Calculations with PBEsol in VASP are used to find the share of Se replaced by S that gives Pb2TeSe (Cm) a lattice parameter a of 22.78 Å, with a tolerance of 0.02 Å. Runs are available at 0, 33.3, 66.7 and 100 % and at no intermediate or further settings.

The first calculation is done at 33.3 % and gives 22.90 Å. This is too high. Since one run does not show which direction to go, a second run is made at 100 %. It gives 22.65 Å. Drawing a straight line through the last two points puts the target near 65 %. The run at 66.7 %, the nearest available setting, gives 22.78 Å. The result is within the tolerance, which ends the search. In total, three runs were needed.